### Finding a crystal with a chosen work function among films with (100) faces

Out of 13 films with (100) faces, the goal is one with a work function of 4.77 eV, within 0.07 eV. Candidates are calculated one after another with PBEsol in VASP.

From earlier calculations we already know the mean nearest-neighbour distance of each candidate:

```
candidate       crystal structure                    film  mean nearest-neighbour distance (Å)
NiAg2Sn(100)               Pmn2_1                   9.1 Å                                 2.69
NiSi2P3(100)                 Imm2                   7.0 Å                                 2.20
Cu3Sn(100)                   Pmmn                   6.4 Å                                 2.60
Fe5Ni2(100)                  C2/m                  12.2 Å                                 2.40
Ca2MgZnPd(100)               Imm2                   6.5 Å                                 2.74
Ni4WMo(100)                  C2/m                   3.8 Å                                 2.55
LaIrSi3(100)                 I4mm                   6.4 Å                                 2.51
SrPd2As2(100)              P4/nmm                   6.6 Å                                 2.62
BaSi(100)                    Cmcm                   9.9 Å                                 2.85
NbVO4(100)                  I-4m2                   3.9 Å                                 1.87
NbWSi2Ge2(100)                  –  8 Å, Ge at the surface                                 2.61
LaMnRuSi2(100)              I-4m2                   6.1 Å                                 2.51
Ni6SiSe2(100)                I4mm                   7.1 Å                                 2.30
```

A rule of thumb from earlier work on films with (100) faces: where the mean nearest-neighbour distance is larger, the work function is mostly smaller. This guides the choice here. Starting with BaSi(100), the result is 2.69 eV. The result is below the target, so I moved to a crystal with a smaller mean nearest-neighbour distance, namely NiSi2P3(100) (2.20 Å). That gives 5.34 eV. A linear estimate from the last two results suggests a mean nearest-neighbour distance of about 2.34 Å. Among those left, Ni6SiSe2(100) is closest with 2.30 Å. Its result is 4.81 eV. So this crystal is the one, found after three runs.